Calculations with PET-OMAD-S in UPET 0.3.1 are used to track down the pressure at which the mean nearest-neighbour distance of MoTeO6 (P4/mmm) comes to 1.8979 Å, allowing a margin of 0.0009 Å. Because runs can only be performed at 0, 1.5, 3 and 6 GPa, the question comes down to choosing among these settings.

At 0 GPa, the opening run comes out at 1.9072 Å.

So far the result is too high. Physics offers a guide here: pressure usually brings the atoms closer together. Following that hint, the next run uses 3 GPa and yields 1.8978 Å. The result sits close enough to the target to count as a hit, and the search finishes after two runs.